Target: a minimum direct gap of 1.59 eV (tolerance 0.01 eV) for Ga3P2N (Cmc2_1), adjusted through the strain along [001] under uniaxial stress. Method: PBEsol, VASP. Calculations are available only at 0, +0.8, +1.6 and +2.4 %.

At 0 %, the first calculation yields 1.67 eV. A value that is too high at the very end of the range leaves only the settings on one side to be tried, and the search accordingly moved to +1.6 %, where the result was 1.51 eV. The last two results, connected by a straight line, meet the target at about +0.80 %. At +0.8 %, the closest available setting, the result is 1.59 eV. The result agrees with the target of 1.59 eV within the tolerance, so no further runs were made.